This search looked for a crystal among 10 crystals that contain arsenic whose density of states near the Fermi level was 0.350 states/eV per atom to within 0.020 states/eV per atom. Each candidate was calculated separately with optB86b-vdW in VASP. All structures used here had been relaxed beforehand with r2SCAN.

Values of mean atomic mass, available in advance for all candidates, are listed here.

| candidate | structure | mean atomic mass (u) |
|---|---|---|
| GeAs2Te2S2 | I-4m2 | 77.4 |
| Ga3Sb2As | P3m1 | 87.9 |
| Al3In2As3N2 | R3m | 56.3 |
| WAs2 | C2/m | 111.2 |
| In3As2N | P3m1 | 84.7 |
| Ta3As5 | Pmmm | 114.7 |
| Ga3AsN2 | P3m1 | 52.0 |
| Cu3AsS4 | P-43m | 49.2 |
| TaNbAs2 | R-3m | 105.9 |
| Ta2Nb3As5 | C2/m | 101.5 |

Earlier results for crystals that contain arsenic showed that those with a higher mean atomic mass mostly had a higher density of states near the Fermi level. This guided the choice of candidates. The search began with WAs2, whose density of states near the Fermi level came out as 0.386 states/eV per atom. Being too high, the value called for a crystal with a lower mean atomic mass. TaNbAs2, at 105.9 u, was chosen and gave 0.879 states/eV per atom. Contrary to the rule of thumb, TaNbAs2 moved the result away from the target. This showed that mean atomic mass alone did not decide the outcome, and the search went on. Since the last result exceeded the target, Al3In2As3N2 was tried next, as its mean atomic mass of 56.3 u was lower. It gave 0.085 states/eV per atom. A straight line through the last two results gave about 72.9 u for the mean atomic mass at the target. The candidate left closest to this was GeAs2Te2S2, at 77.4 u, and it gave 0.363 states/eV per atom. This crystal was within the tolerance of the target, and the search ended after four runs.